Which biaxial strain in the (100) plane yields the wanted density in GdYGe2 (Amm2)

At what biaxial strain in the (100) plane does the density of GdYGe2 (Amm2) reach 7.230 g/cm³, within 0.008 g/cm³? Calculations with PBEsol in the unnamed code answer this. The available settings are -0.5, 0, +0.5 and +1 %. No others can be computed.

Start at 0 %. This gives 7.277 g/cm³. So far the result is too high. We know that stretching a crystal usually lowers its density. That points to +1 %, which gives 7.177 g/cm³. By a linear estimate, the target lies at about +0.47 %. The closest available setting is +0.5 %, and it gives 7.227 g/cm³. With 7.227 g/cm³, the run at +0.5 % meets the target of 7.230 g/cm³. In total, three runs were needed.

Below is every run so far, listed in order of execution.

\begin{tabular}{lr}
\hline
strain (\%) & density (g/cm³) \\
\hline
0 & 7.277 \\
1 & 7.177 \\
0.5 & 7.227 \\
\hline
\end{tabular}